**Search for a target Debye temperature among crystals that contain zinc**

This section looks for a Debye temperature of 200 K, to within 5 K, among 10 crystals that contain zinc. The Debye temperature of each candidate is computed separately with PET-OMAD-S in UPET 0.3.1. The known mean atomic mass of the candidates is as follows.

| candidate | structure | mean atomic mass (u) |
|---|---|---|
| YZn | CsCl type | 77.1 |
| Zn5TeSe3S | Imm2 | 72.3 |
| Zn3CdO4 | P3m1 | 46.6 |
| MgZnCu6 | P4/mmm | 58.9 |
| ZnCd3TeSe2S | Cm | 90.0 |
| ZnAl4As4S | R3m | 50.5 |
| Zr4ZnAg | Cmmm | 89.7 |
| LiZnH2 | P4/mmm | 18.6 |
| Zn5Hg3S8 | Pm | 74.1 |
| Zn2SeS | P-4m2 | 60.4 |

Since earlier results for crystals that contain zinc mostly pair a higher mean atomic mass with a lower Debye temperature, the candidates are chosen accordingly.

For the first candidate, Zn3CdO4, the Debye temperature comes out as 326 K. This is too high, so a crystal with a higher mean atomic mass is next: Zr4ZnAg, with a mean atomic mass of 89.7 u. It gives 231 K. The result exceeds the target. The next candidate therefore has a higher mean atomic mass: ZnCd3TeSe2S (90.0 u), which gives 197 K. This crystal meets the target of 200 K within the tolerance, and the search stops.